The search covers 15 crystals that contain strontium, of which one with a Young's modulus of 234.72 GPa, to within 8.00 GPa, is required. Each candidate is calculated individually with MACE-MPA-0 in MACE.

Previous calculations supply the following values of the formation energy for the candidates.

```
candidate	structure	formation energy (eV/atom)
SrVNiAs2	I-4m2	-0.7015
SrEuGa8	C2/m	-0.4436
SrCa2Te3	C2/m	-1.7046
Sr2MgReS6	Fm-3m	-0.9707
SrZrO2	R3m	-2.6018
SrCaCd2	Heusler	-0.3394
Sr2TiIrO6	P4/mmm	-2.5154
SrCaRu2O6	Fm-3m	-1.8438
SrGe2PbO6	P4/mmm	-1.8946
BaSrAs4O12	P2/m	-1.9231
BaSrAl8	C2/m	-0.2345
BaSrHfTiO6	I-4	-3.3834
Sr4ScNbS8	C2/m	-1.7009
Sr4Ti2NbSnO12	I4/mmm	-2.9754
SrLaSi4	P2/c	-0.5026
```

Among crystals that contain strontium, a higher formation energy has in earlier results mostly gone together with a lower Young's modulus. The search draws on this tendency.

The search begins with SrLaSi4, whose Young's modulus is calculated to be 87.11 GPa.

Since the value falls short of the target, the next candidate should have a lower formation energy. The choice falls on SrZrO2 (-2.6018 eV/atom), which gives 85.48 GPa.

For SrZrO2, the value departs from the target rather than approaching it. This shows that the formation energy is not all that matters, and further candidates are considered. Being too low, this value points to a crystal with a lower formation energy. BaSrHfTiO6, with -3.3834 eV/atom, is calculated next and gives 236.28 GPa.

This crystal is therefore the one sought, and the search ends.